This search looks among 10 sheets that contain sulfur for a minimum direct gap of 1.816 eV within 0.060 eV. Each candidate is calculated in turn with optB88-vdW in CP2K.

Each candidate's mean nearest-neighbour distance, taken from earlier calculations, appears in the following table.

| candidate | form | mean nearest-neighbour distance (Å) |
|---|---|---|
| CdSnP2S6 | single layer | 2.2072 |
| PtS2 | single layer | 2.4114 |
| Mo2SeS3 | single layer | 2.4508 |
| SnS2 | 2 layers | 2.6258 |
| SrBiS2F | single layer | 2.5775 |
| Al2SeS | 3 layers | 2.4016 |
| InS | single layer | 2.5603 |
| Bi5SbS9 | single layer | 2.7793 |
| Hf3Te2Se3S | single layer | 2.6818 |
| ZrSnS4 | single layer | 2.5794 |

For sheets that contain sulfur, earlier results indicate that minimum direct gap mostly falls where mean nearest-neighbour distance is larger. The search uses this to pick candidates.

For the first candidate, SrBiS2F, the minimum direct gap comes out at 0.937 eV. Since the result is too low, Al2SeS is chosen next for its smaller mean nearest-neighbour distance of 2.4016 Å, and it gives 2.471 eV. Next, Mo2SeS3 is chosen, since its mean nearest-neighbour distance of 2.4508 Å lies nearest to the 2.4767 Å given by a straight line through the last two results. It gives 1.578 eV. Joining the last two results by a straight line gives a mean nearest-neighbour distance of about 2.4377 Å. PtS2, with 2.4114 Å, is nearest among those left and yields 1.893 eV. After four runs, the search has not found the wanted crystal. The results so far, together with the rule that guided the search, place its mean nearest-neighbour distance between 2.4114 Å and 2.4508 Å, yet none of the untried candidates falls in that range. The closest result came from PtS2, with 1.893 eV.